**Finding a crystal with a wanted formation energy among crystals of space group C222 that contain platinum**

We are looking for a crystal among 9 crystals of space group C222 that contain platinum whose formation energy is −0.14 eV/atom, to within 0.03 eV/atom. Each candidate is calculated with PET-OMat-S in UPET, one after the other. Below are the values of mean nearest-neighbour distance for all candidates, as obtained in earlier calculations.

```
candidate      mean nearest-neighbour distance (Å)
Ga8AgPt                                      2.633
Al8Cu3Pt                                     2.563
ZnPtSn8                                      2.842
V2Zn5Pt                                      2.667
AuPtGe8                                      2.635
Hf2CoPt3Si4                                  2.447
PdPtSn8                                      2.830
Zr2Ni2PtRuSi4                                2.453
TiAl8Pt3                                     2.640
```

Within crystals of space group C222 that contain platinum, earlier results link a larger mean nearest-neighbour distance to a higher formation energy in most cases. This relation shapes the choice of candidates.

The search begins with Zr2Ni2PtRuSi4, with a formation energy of −0.81 eV/atom. The target lies higher, so we went to a crystal with a larger mean nearest-neighbour distance: PdPtSn8, at 2.830 Å, which gives −0.26 eV/atom. Too low. We therefore moved to a larger mean nearest-neighbour distance and took ZnPtSn8, with 2.842 Å. It yields −0.12 eV/atom. The result lies close enough to −0.14 eV/atom, which makes this crystal the one we wanted. The search ended after three runs.